Which strain along [11-20] under uniaxial stress gives ScGaIn2O6 (R3) a volume per atom of 12.029 Å³, within 0.004 Å³? We address this with PET-OMat-S calculations in UPET. Calculations are available only at -2.4, -1.6, -0.8 and 0 %.

The initial setting is 0 %. It yields 12.058 Å³.

The result to date is too high. The next step follows from the fact that stretching a crystal usually gives it more volume. Setting -0.8 % gives 12.029 Å³.

This is within the tolerance, so no further run is needed.